Lattice parameter c of H4CN2O (P2_12_12) as a function of pressure

This search uses r2SCAN+D3(BJ) in the unnamed plane-wave code to find out at which pressure the lattice parameter c of H4CN2O (P2_12_12) comes to 4.6768 Å, within 0.0030 Å. The available settings are limited to 0, 0.5, 1 and 2 GPa.

The search opens with a run at 0 GPa. The result is 4.6911 Å. The value so far is too high. Since pressure usually shortens the lattice parameters, the next run uses 1 GPa, which gives 4.6633 Å. Using a straight line through the two latest runs, the estimate is about 0.51 GPa. The nearest setting available is 0.5 GPa. Result: 4.6765 Å. This result is within tolerance, and the search is done.

For reference, the runs described so far are collected below in the order in which they were made.

```
pressure (GPa)   c (Å)
0               4.6911
1               4.6633
0.5             4.6765
```